The task was to set the strain along [11-20] under uniaxial stress so that Si3PbC4 (P3m1) had a density of 5.701 g/cm³, within 0.006 g/cm³. Calculations with PBE in the unnamed code answered it. The available settings were -0.75, 0, +0.75 and +1.5 %. No others could be used.

The search began at -0.75 %, which gave 5.747 g/cm³. Stretching a crystal usually lowers its density. The value so far was too high, so this fixed the side to search. We ran +0.75 % and obtained 5.688 g/cm³. The target lay between the results at -0.75 % and +0.75 %. So we tried 0 %, between them. It gave 5.717 g/cm³. Results for the neighbouring settings 0 % and +0.75 % bracketed the target of 5.701 g/cm³. Neither was close enough. The best was +0.75 %, with 5.688 g/cm³. A straight line between the two results hit the target at about +0.41 %. No setting was found.